# Matching a target electron affinity within a set of films that contain germanium

Which of 8 films that contain germanium has an electron affinity of 2.02 eV, to within 0.09 eV? To answer this, candidates are calculated one after another with HISS in the unnamed code. All structures were first relaxed using HSE06, and the present calculations were performed on these relaxed structures. Earlier calculations provide the band gap for every candidate, as given in the following table.

```
candidate          crystal structure    film  band gap (eV)
Ca2Ge3O8(110)                   C2/m   5.1 Å            5.8
K2Ge2Pb2O7(10-10)                P-3  15.0 Å            4.2
Ga2GeTe(110)                   I-42d  12.6 Å            1.3
SrGeF6(001)                    Fm-3m  12.6 Å            9.4
GeO2(10-11)                   P3_121   3.4 Å            3.0
In2GeTe(110)                   I-42d   9.0 Å            1.5
Ag2GeTeS2(010)                  Imm2   5.9 Å            1.6
GeN2(001)                       Pa-3   9.4 Å            2.9
```

In earlier results for films that contain germanium, the crystals with a larger band gap mostly have a smaller electron affinity. The search makes use of this.

The search begins with GeO2(10-11), which gives 5.61 eV. This is too high, so a crystal with a larger band gap is taken next. The choice is Ca2Ge3O8(110), with a band gap of 5.8 eV, and it gives 2.96 eV. Since the result is too high, the search moves to a larger band gap. The candidate SrGeF6(001), whose band gap is 9.4 eV, gives 2.03 eV. It is thus the crystal that was sought, and the search ends here.